**Locating the pressure at which ZrNb2Ru2N5 (Imm2) attains a prescribed density**

We ask what pressure brings the density of ZrNb2Ru2N5 (Imm2) to 9.00 g/cm³, allowing a deviation of 0.02 g/cm³. The answer is sought through calculations with PBE in the unnamed code. At our disposal are runs at the settings 0, 5, 10 and 15 GPa and at no others, and it is within this set that the answer has to be found.

We begin at 0 GPa, where the calculation gives 8.58 g/cm³.

It is known that pressure raises the density. With the current value too low, this fixes the side on which the search must continue, and the run with 10 GPa returned 8.86 g/cm³.

A straight line through the last two runs reaches the target at about 15.0 GPa. The nearest available setting is 15 GPa, which gives 8.99 g/cm³.

The result falls within the tolerance of the target, and the search is complete after three runs.